It was to be found which of 11 crystals that contain zirconium reaches a band gap of 0.839 eV, within 0.090 eV. For this, the candidates were calculated one at a time with rVV10, using VASP.

Earlier calculations have already provided the mean nearest-neighbour distance of every candidate. These values are listed here:

| candidate | structure | mean nearest-neighbour distance (Å) |
|---|---|---|
| ZrSn3S8 | P-3m1 | 2.61 |
| ZrSn3Se8 | P-3m1 | 2.77 |
| ZrWTe2Se2 | P3m1 | 2.73 |
| ZrSn3Te8 | P-3m1 | 3.04 |
| ZrHfN2F2 | P-4m2 | 2.25 |
| ZrSe2 | CdI2 type | 2.73 |
| ZrWTe2S2 | P-6m2 | 2.73 |
| ZrSnPb2O6 | P4mm | 2.17 |
| ZrSnSeS3 | P3m1 | 2.63 |
| ZrNbN2 | P4/mmm | 2.27 |
| ZrIr | CsCl type | 2.89 |

Earlier results for crystals that contain zirconium show that those with a larger mean nearest-neighbour distance mostly have a smaller band gap, and this was used to guide the choice of candidates.

A value of 0.242 eV was obtained for ZrSn3Se8, the first candidate. Too low, so the search moved to a smaller mean nearest-neighbour distance, choosing ZrSnSeS3 at 2.63 Å. It gave 0.489 eV. To bring the result up, ZrSn3S8 was taken next, as its mean nearest-neighbour distance of 2.61 Å is smaller. It gave 0.878 eV. This lies within the tolerance, and the search was stopped after three runs, with this crystal as the result.